**Finding a crystal with a wanted elastic constant C13 among crystals of space group P-4m2**

The aim is to find, among 14 crystals of space group P-4m2, a crystal whose elastic constant C13 is 128 GPa within 4 GPa. Each candidate is calculated in turn with PBEsol in Quantum ESPRESSO. From earlier calculations, the mean nearest-neighbour distance of every candidate is already known.

| candidate | mean nearest-neighbour distance (Å) |
|---|---|
| KYMgN2 | 2.40 |
| HgCdSe2 | 2.64 |
| In2PN | 2.29 |
| ZnCdTe2 | 2.68 |
| TiSi3C4 | 1.91 |
| MgCuO2 | 1.95 |
| MgZnTe2 | 2.68 |
| Al4As3P | 2.43 |
| ScGaN2 | 2.00 |
| ZnHgS2 | 2.38 |
| ZnCd2HgS4 | 2.46 |
| Cd3HgS4 | 2.53 |
| Cd2TeSe | 2.70 |
| Al4Bi3As | 2.66 |

Earlier results for crystals of space group P-4m2 show that those with a larger mean nearest-neighbour distance mostly have a lower elastic constant C13, and this guides the choice.

First up is Al4As3P, with a result of 57 GPa. The result is too low. Next is TiSi3C4, whose mean nearest-neighbour distance is smaller at 1.91 Å, and it gives 139 GPa. The last two results, joined by a straight line, suggest a mean nearest-neighbour distance of about 1.98 Å. Among the remaining crystals, ScGaN2 at 2.00 Å is closest. It gives 135 GPa. Since the value is too high, In2PN follows, with its larger mean nearest-neighbour distance of 2.29 Å. The result is 75 GPa. The results and the rule behind the search point to a mean nearest-neighbour distance between 2.00 Å and 2.29 Å, and none of the untried candidates lies within that range. Of the crystals computed in four runs, ScGaN2 came closest, at 135 GPa.